Calculations with PBEsol in Quantum ESPRESSO 7.5 locate the biaxial strain in the (100) plane at which the band gap of BPO4 (I-4) comes to 7.415 eV, accepting a deviation of 0.020 eV. We compute this quantity only at -1.5, 0, +1.5 and +3 %.

At 0 %, the calculation yields 7.335 eV.

A second run at −1.5 % gives 7.404 eV. It is needed because the first value is too low and one run does not show which way to move. With this value inside the tolerance around the target of 7.415 eV, the search concludes.